### A wanted effective electron mass among crystals that contain zirconium

Question: which of 15 crystals that contain zirconium reaches an effective electron mass of 0.503 mₑ, within 0.030 mₑ? Candidates are taken one by one and calculated with WC in SIESTA 5.4.2. Before these calculations, the structures had been relaxed with PBE. From previous calculations, the band gaps of the candidates are:

```
candidate	band gap (eV)
CaZrO3 (cubic perovskite)	3.16
ZrSi2GeO8 (I-4m2)	1.03
Zr2HfSiO8 (I-4)	3.95
Ba4ZrHf2TiO12 (I4mm)	2.56
Zr3HfO8 (Amm2)	4.01
Ba3ZrTi2O9 (Amm2)	2.60
Sr2ZrTiO6 (P4/mmm)	2.24
Ba2ZrSnO6 (P4/mmm)	2.67
BaCaZr2O6 (P4/mmm)	3.07
ZrSiGeO6 (P2)	4.41
ZrSi5N8 (I-4)	3.17
ZrHfO4 (P-4m2)	4.15
ZrHfGe2O8 (C2/m)	1.14
ZrHf3O8 (P-1)	4.29
ZrGeO4 (P-4m2)	0.79
```

The choice is guided by a trend seen earlier for crystals that contain zirconium. Those with a larger band gap mostly show a larger effective electron mass. The search begins with Ba2ZrSnO6, whose effective electron mass is 0.385 mₑ. Since the value lies below the target, we take BaCaZr2O6, whose band gap is larger at 3.07 eV. Its result is 0.489 mₑ. That matches the target 0.503 mₑ within the tolerance, and the search ends after two runs.